# In8Sb7As (Fmm2): share of In replaced by Al required for a given bulk modulus

For In8Sb7As (Fmm2), which share of In replaced by Al gives a bulk modulus of 44.68 GPa within 0.40 GPa? Calculations with PET-OMAD-S in UPET 0.3.1 decide. Given: calculations can be carried out at 25, 50, 87.5 and 100 % and at no intermediate or further setting.

First result, at 50 %, is 47.30 GPa. Since the value is too high and one run cannot show the direction, the next run is at 87.5 %. It gives 50.86 GPa. Estimate (straight line, last two runs): 22 %. Available setting closest to it: 25 %, with 44.55 GPa. The target is 44.68 GPa, and this result is within the tolerance. Total: three runs.